# A search over crystals that contain sulfur for a chosen value of minimum direct gap

Among 12 crystals that contain sulfur, we look for one with a minimum direct gap of 3.6 eV, within 0.1 eV. The minimum direct gap is calculated with r2SCAN in VASP for one candidate after another.

The following table gives the mean atomic mass of all candidates, known before the search begins.

| candidate | structure | mean atomic mass (u) |
|---|---|---|
| HfBeAg2S4 | I-42m | 66.44 |
| Mg7SeS6 | Imm2 | 31.53 |
| Cd3Se2S | Imm2 | 87.87 |
| Mg6TeSO12 | R-3 | 24.87 |
| RhSbS | P2_13 | 85.58 |
| Pt8SeS7 | P1 | 116.50 |
| TlS | I4/mcm | 118.22 |
| InS | I4/mcm | 73.44 |
| KPt2S3 | R-3m | 87.57 |
| Pb3Te2S | I4/mmm | 151.48 |
| ScGe3H3S6 | R3m | 35.25 |
| Rb4Ni3Pd3S8 | C2 | 60.76 |

Earlier results for crystals that contain sulfur show that those with a higher mean atomic mass mostly have a smaller minimum direct gap. We use this to guide the choice.

Our first candidate, Rb4Ni3Pd3S8, has a minimum direct gap of 1.2 eV. The value lies below the target. Moving to a lower mean atomic mass, we calculate Mg6TeSO12, whose mean atomic mass is 24.87 u, and get 3.9 eV. A linear estimate from the last two results points to a mean atomic mass of about 28.86 u. Of those left, Mg7SeS6 is nearest at 31.53 u. It gives 3.6 eV. This crystal meets the requirement, which completes the search.